Finding the biaxial strain in the (0001) plane that gives ScAlN2 (P3m1) a wanted bulk modulus

This section searches for the biaxial strain in the (0001) plane that brings the bulk modulus of ScAlN2 (P3m1) to 163.9 GPa, within 3.0 GPa. All runs use PBEsol in Quantum ESPRESSO 7.5. Our runs are limited to the settings 0, +0.8, +1.6 and +2.4 %.

At +1.6 %, our first run yields 139.0 GPa. The result falls short of the target. To find the direction, we need a second run, and at +0.8 % it gives 153.7 GPa. We fit a straight line to the last two runs and find the target at roughly +0.24 %. Running at 0 %, the nearest available setting, gives 162.3 GPa. Since the value is within the tolerance, the search ends.